### Screening crystals of space group R-3 that contain fluorine for a target mean nearest-neighbour distance

Which of 12 crystals of space group R-3 that contain fluorine reaches a mean nearest-neighbour distance of 2.151 Å, within 0.006 Å? To answer this, I computed the mean nearest-neighbour distance of one candidate at a time with PET-MAD-S 1.6 in UPET. For all candidates the mean atomic mass is available beforehand. I list it in the following table.

```
candidate  mean atomic mass (u)
TiZnF6                     28.4
ZrPdF6                     39.0
LiBiF6                     41.2
RbAsF6                     34.3
KAsF6                      28.5
HfZnF6                     44.7
LiAsF6                     24.5
MgTiF6                     23.3
ZrZnF6                     33.8
CsBiF6                     57.0
CsBrF6                     40.9
NaSbF6                     32.3
```

Within crystals of space group R-3 that contain fluorine, earlier calculations show that the mean nearest-neighbour distance mostly rises together with the mean atomic mass, such that a higher mean atomic mass means a larger mean nearest-neighbour distance. The search followed this trend.

The first candidate was LiBiF6, for which I obtained a mean nearest-neighbour distance of 2.012 Å. The value falls short of the target. I therefore chose a candidate with a higher mean atomic mass, namely CsBiF6 (57.0 u), and obtained 2.150 Å. This matches the target of 2.151 Å within the tolerance, so the search ended here after two runs.